Which thickness of a hydrogen-capped film with (11-20) faces brings the minimum direct gap of SiC (wurtzite) to 2.635 eV? We accept results within 0.020 eV. Each run is done with Quantum ESPRESSO 7.5 at the PBEsol level. Runs can be done at 6.2, 7.7, 9.2 and 10.8 Å and nowhere else. Any answer has to come from one of these settings.

The search begins at 9.2 Å, with a result of 2.691 eV. The value is above the target. To find the direction, a second run is made at 7.7 Å. The result is 2.903 eV.

That step moved away from the target. Going the other way, we try 10.8 Å. This gives 2.635 eV. This matches 2.635 eV within the tolerance. No further runs are needed.